## Finding a target effective electron mass among crystals of four elements

The question was which of 10 crystals of four elements had an effective electron mass of 2.4 mₑ, within 0.1 mₑ. We calculated the effective electron mass one candidate at a time, with PBE in VASP. A prior relaxation with PBEsol supplied the crystal structures. We started from earlier results. The table gives the band gap for each candidate.

| candidate | structure | band gap (eV) |
|---|---|---|
| BaZrAl2O6 | R32 | 3.1 |
| AlGaIn2As4 | P-42m | 0.3 |
| Zn2CdHgTe4 | Cm | 0.5 |
| NbVMn2O7 | Cm | 0.5 |
| Rb2CuSbCl6 | P-3m1 | 1.9 |
| BaSrZr2O6 | I-42m | 3.6 |
| AlIn2SbP2 | Imm2 | 0.4 |
| La4ZrHf2O12 | R-3 | 4.1 |
| Sc3AlGaN5 | Cm | 0.7 |
| BaCaMg4Sb4 | P2/m | 0.7 |

We relied on a trend seen in crystals of four elements. Where the band gap was larger, the effective electron mass was mostly larger too. The next candidate was picked on that basis. First came NbVMn2O7. Its effective electron mass was 2.1 mₑ. This was too low. We picked Sc3AlGaN5, with a larger band gap of 0.7 eV. The result was 0.4 mₑ. Sc3AlGaN5 did not follow the rule. Its result moved away from the target. Band gap alone did not decide the outcome. We continued. As the result falls short of the target, the search moves to a larger band gap. The next candidate, BaSrZr2O6 (3.6 eV), yields 0.7 mₑ. Too low. The next candidate needed a larger band gap. La4ZrHf2O12 had 4.1 eV and gave 2.4 mₑ. That was within the tolerance, so this crystal was the one sought. No more crystals were tried.